The task is to find, among 8 crystals that contain titanium, a crystal with a band gap of 3.9 eV, within 0.1 eV. The band gap is computed for one candidate after another, using r2SCAN0 in VASP 6.6.1. The geometries used here come from an earlier relaxation with LDA. For all candidates, the mean atomic mass is known in advance. The values are as follows.

\begin{tabular}{lr}
\hline
candidate & mean atomic mass (u) \\
\hline
TiSnPb2O6 (P4mm) & 67.7 \\
SrCaTi2O6 (Fm-3m) & 31.9 \\
ZrTiPb2O6 (P4mm) & 64.9 \\
CaTiO3 (cubic perovskite) & 27.2 \\
Sr2LiLaTi4O12 (I4/mmm) & 35.2 \\
LiLaTi4Pb2O12 (I4/mmm) & 47.2 \\
Ca2LiLaTi4O12 (I4/mmm) & 30.5 \\
SrTiO3 (cubic perovskite) & 36.7 \\
\hline
\end{tabular}

Earlier results for crystals that contain titanium show a trend. Those with a higher mean atomic mass mostly have a smaller band gap. We use this to guide the choice. A first calculation for Ca2LiLaTi4O12 yields a band gap of 4.6 eV. The result exceeds the target. The next candidate should have a higher mean atomic mass. We take TiSnPb2O6, whose mean atomic mass is 67.7 u, and obtain 3.9 eV. This is within the tolerance. So this crystal is the one we were looking for.